### Finding the biaxial strain in the (001) plane that gives La2Au3Sb (Pmm2) a chosen mean nearest-neighbour distance

We look for the biaxial strain in the (001) plane that brings the mean nearest-neighbour distance of La2Au3Sb (Pmm2) to 2.928 Å, allowing a tolerance of 0.001 Å. The calculations use PBE in VASP 6.6.1. Calculations are available only at -0.5, 0, +0.5 and +1 %, so the answer has to be one of these settings.

Starting at 0 %, we find 2.933 Å. With the value too high, the relevant fact is that stretching a crystal usually moves its atoms apart. Accordingly the next run uses -0.5 %, giving 2.928 Å. Since this is within the tolerance of the target value, the search is complete after two runs.